Among 11 crystals that contain sodium, we look for a band gap of 2.287 eV, with a tolerance of 0.100 eV. The band gap is calculated with PW91 in VASP, one crystal after another. Before these calculations, all structures had been relaxed with PBEsol. Each candidate's mean atomic mass is available in advance, as listed below.

```
candidate               mean atomic mass (u)
NaTaS3 (Amm2)                          60.02
Na3ScAs2 (Cmmm)                        43.96
NaS (P-62m)                            27.52
Na2TiO3 (C2/c)                         23.64
Na4IrO4 (I4/m)                         38.69
Na2Li3F5 (I4/mmm)                      16.18
NaZnSiHO4 (P2_12_12_1)                 22.68
NaZnSb (P4/nmm)                        70.04
NaGa2CuO4 (P-6m2)                      36.25
NaScZn4As4 (P2/m)                      62.92
NaScZn4N4 (P2/m)                       38.55
```

Earlier results for crystals that contain sodium show that those with a higher mean atomic mass mostly have a smaller band gap. This guides the choice of candidates.

First we calculate Na4IrO4 and obtain 0.000 eV. We need a higher value, so we choose NaZnSiHO4 with its lower mean atomic mass of 22.68 u. It gives 3.600 eV. A straight line through the last two points reaches the target at a mean atomic mass near 28.52 u. The best match left is NaS, with a mean atomic mass of 27.52 u, which gives 0.853 eV. A straight line through the last two results puts the target at a mean atomic mass of about 24.99 u. Of the crystals left, Na2TiO3 comes nearest, at 23.64 u, and gives 3.359 eV. We did not find the crystal we were looking for. The results and the guiding rule narrow the mean atomic mass down to the range from 23.64 u to 27.52 u, yet no untried candidate on our list sits inside it. Of everything computed, Na2TiO3's value of 3.359 eV came closest.